For Ni3Cu3Sn2 (Pm), the biaxial strain in the (010) plane is varied until the in-plane stress reaches -6.68 GPa within 0.60 GPa. Each run is a PET-MAD-S 1.6 calculation in UPET. No values are stored for settings other than -2.4, -1.2, +1.2 and +2.4 %.

At +1.2 %, the starting run gives 2.55 GPa.
The value so far is too high. Since more stretching needs more tensile stress, the next run uses -1.2 %, which gives -3.04 GPa.
A straight line through the last two runs reaches the target at about -2.8 %. The nearest available setting is -2.4 %, which gives -6.62 GPa.
With the target of -6.68 GPa met within the tolerance, the search ends.